We want the biaxial strain in its plane at which the mean nearest-neighbour distance of Mo2Te3S (single layer) comes to 2.596 Å, give or take 0.002 Å, and we are finding it with optB88-vdW in CP2K. For now, the set of settings we can run is limited to 0, +1.2, +2.4 and +4.8 %.

The first run, at +1.2 %, gives 2.601 Å.

Our current value is too high, and stretching a crystal usually moves its atoms apart. That tells us which side to search, so the next setting was 0 %, giving 2.593 Å. The search ends without a match. The target of 2.596 Å falls between the results for 0 % and +1.2 %, two neighbouring settings, yet both miss the tolerance. 0 % comes closest at 2.593 Å, and interpolating linearly puts the target at roughly +0.5 %.